### A search for mean nearest-neighbour distance among crystals that contain phosphorus

Among 15 crystals that contain phosphorus, which one reaches a mean nearest-neighbour distance of 2.345 Å, within 0.030 Å? Calculations with PBEsol in VASP go through them one at a time. Here is the mean atomic mass of every candidate, which is known beforehand.

| candidate | structure | mean atomic mass (u) |
|---|---|---|
| Fe2Cu2AsP | P4mm | 57.45 |
| B4SbP3 | Amm2 | 32.24 |
| AuBiP2O7 | C2 | 52.72 |
| Li5PO | F-43m | 11.67 |
| LaZnPO | R-3m | 62.82 |
| Ga4SbAsP2 | Pm | 67.19 |
| CaCdGeP2 | P6_3mc | 57.41 |
| SrPCl | I4mm | 51.35 |
| AlGa4P4N | Cm | 44.38 |
| Al2SbP | R-3m | 51.67 |
| AgBiPI | R3m | 118.68 |
| Li2Zn2AsP | P-4m2 | 41.76 |
| BaAlPO3F2 | P-62c | 35.16 |
| Cs4P3Cl3 | Cm | 73.09 |
| RuAsP | Pmn2_1 | 68.99 |

Among crystals that contain phosphorus, a higher mean atomic mass has mostly gone with a larger mean nearest-neighbour distance in earlier results. That is used here to pick candidates.

First up is Cs4P3Cl3, which gives 2.963 Å. Too high, so the next pick has a lower mean atomic mass. That is B4SbP3, at 32.24 u, and it comes out at 1.987 Å. Joining the last two results with a straight line suggests a mean atomic mass near 47.22 u. Among those left, AlGa4P4N is nearest with 44.38 u. It comes out at 2.200 Å. Using a linear estimate, a mean atomic mass of about 52.64 u should hit the target. The best match left is AuBiP2O7, with 52.72 u, and its result is 1.659 Å. Contrary to the rule of thumb, AuBiP2O7 moved the result away from the target. Other factors besides mean atomic mass are at work, so the search continues. Since the value falls short, we turn to RuAsP, with a higher mean atomic mass of 68.99 u. The result is 2.339 Å. That matches 2.345 Å closely enough, so this crystal is the one.